We had 10 crystals that contain platinum and wanted one with a density of 19.4 g/cm³, give or take 0.4 g/cm³. Each candidate took its own r2SCAN calculation in VASP 6.6.1, one after the other. We already had the mean atomic mass for each candidate, as the table below shows.

<table>
<tr><th>candidate</th><th>structure</th><th>mean atomic mass (u)</th></tr>
<tr><td>Al4NiCuPt2</td><td>Cmmm</td><td>78</td></tr>
<tr><td>FePt3</td><td>Cu3Au type</td><td>160</td></tr>
<tr><td>ScPt</td><td>CsCl type</td><td>120</td></tr>
<tr><td>Rb2PtCl6</td><td>Fm-3m</td><td>64</td></tr>
<tr><td>CoPdPtW</td><td>Pmmm</td><td>136</td></tr>
<tr><td>Zr2Ti2Pt3Si5</td><td>C2</td><td>84</td></tr>
<tr><td>Al6Ni2PtRh3</td><td>P4mm</td><td>65</td></tr>
<tr><td>Pt7Sb</td><td>Fm-3m</td><td>186</td></tr>
<tr><td>Pt3IrSi4</td><td>Pm</td><td>111</td></tr>
<tr><td>Fe4Co3Pt</td><td>Cmmm</td><td>74</td></tr>
</table>

For crystals that contain platinum, earlier results suggested that when the mean atomic mass was higher, the density was mostly higher too. That steered the choice.

1. Our first calculation was for FePt3 and gave a density of 18.1 g/cm³.
2. Since the result was below the target, we moved to a higher mean atomic mass and took Pt7Sb (186 u), which gave 19.4 g/cm³.

So this crystal was the one, and the search ended.